A crystal with the target band gap among crystals that contain silicon

The question is which of 13 crystals that contain silicon reaches a band gap of 2.7 eV within 0.1 eV. Each candidate gets its own PBEsol calculation in GPAW. The geometries come from an earlier relaxation with r2SCAN.

The candidates and their mean atomic masses, which are already known:

```
candidate    structure  mean atomic mass (u)
Si7Sn             P3m1                  39.4
ZnCu2SiTe4       I-42m                  91.4
SiGeO4            P2_1                  27.5
Zn2SiO4          I-42d                  31.8
HfTiSi2S8        I-4m2                  44.9
Zr2HfWSi4           Pm                  82.1
Si5Ge7              R3                  54.1
TaSiC2              Pm                  58.3
SiGe4C5             Cm                  37.9
Si5Sn3           P-43m                  62.1
MgAu2SiSe3S         Cm                  89.4
Hf3SiO8           Immm                  57.6
Si3SnO8           Fmm2                  27.6
```

In earlier results for crystals that contain silicon, the mean atomic mass and the band gap mostly move in opposite directions, with a higher mean atomic mass usually meaning a smaller band gap. This guides my choice.

The first candidate is SiGe4C5, and its band gap comes out as 0.0 eV. The value falls short, so the next candidate is SiGeO4, with the lower mean atomic mass of 27.5 u. I get 4.6 eV. The last two results define a straight line that reaches the target at a mean atomic mass of about 31.8 u. Of the candidates not yet calculated, Zn2SiO4 (31.8 u) is closest, and its result is 2.7 eV. That matches the target of 2.7 eV, so the search ends here after three runs.